# Density of ZrHf2O6 (Immm) as a function of pressure

The question is at which pressure the density of ZrHf2O6 (Immm) reaches 9.545 g/cm³, within 0.020 g/cm³. I answered it with PBEsol calculations in VASP 6.6.1. The settings available to me are 0, 3, 6 and 9 GPa, and nothing in between.

The first run, at 0 GPa, gives 9.435 g/cm³.

The current value is too low. The relevant fact here is that pressure raises the density. Following it, the next setting is 3 GPa. That run gives 9.539 g/cm³.

This hits the target: 3 GPa gives 9.539 g/cm³.